**Finding one of the films with (010) faces with the wanted ionisation energy**

The question for this part of the work was which of 14 films with (010) faces reaches an ionisation energy of 6.9 eV, within 0.2 eV. We answered it with HSE06 calculations in VASP, one candidate after another. All calculations start from structures that had previously been relaxed with r2SCAN. The table below lists the band gap of the candidates, taken from calculations carried out earlier.

| candidate | crystal structure | film | band gap (eV) |
|---|---|---|---|
| Zn2CdHg3Te6(010) | Cm | 6.7 Å | 2.3 |
| Si5Sn(010) | Imm2 | 11.9 Å, H-capped | 1.2 |
| GeSnSb2Te5(010) | Cm | 12.4 Å | 0.9 |
| RuAs4(010) | P2_1/c | 7.6 Å | 0.4 |
| Al3InN4(010) | Cm | 8.0 Å | 2.7 |
| V2CdO6(010) | C2/m | 3.6 Å | 4.1 |
| SiSn(010) | Imm2 | 11.1 Å, H-capped | 1.4 |
| ScAlN2(010) | Pna2_1 | 3.4 Å | 3.0 |
| TiGeO4(010) | Cmmm | 9.6 Å | 2.3 |
| MgZn2CdS4(010) | Cm | 9.8 Å | 3.6 |
| YCN(010) | C2/m | 9.3 Å | 1.1 |
| CdSb(010) | Pbca | 12.4 Å | 1.0 |
| Zn5Te4Se(010) | Cm | 8.5 Å | 2.8 |
| Sc2Ge2Te4Se(010) | Cm | 8.6 Å | 1.6 |

Earlier results for films with (010) faces show that those with a larger band gap mostly also have a higher ionisation energy, and this was used to guide the choice of candidates.

1. A first calculation, for Zn5Te4Se(010), yielded an ionisation energy of 5.8 eV.
2. As that fell short of the target, MgZn2CdS4(010) followed, a crystal with a larger band gap (3.6 eV), and it gave 6.8 eV.

That matches the target of 6.9 eV, and the search was complete.